Ge2TeSe (single layer): the biaxial strain in its plane required for a specified minimum direct gap

To locate the biaxial strain in its plane giving a minimum direct gap of 1.01 eV (within 0.01 eV) for Ge2TeSe (single layer), a series of HLE17 calculations was run in VASP. Before the properties were calculated, each structure had been relaxed at the PBEsol level. The grid of settings comprised -1.5, -0.75, 0, +0.75 and +1.5 % only.

The initial setting was 0 %, giving 1.12 eV. A second run was needed to determine the direction, because the value was too high. At +1.5 % it gave 1.23 eV. A straight line through the last two runs reached the target at about −1.50 %. The nearest available setting was −1.5 %, which gave 1.00 eV. This agreed with the target of 1.01 eV within the tolerance, and no more runs were needed after three runs.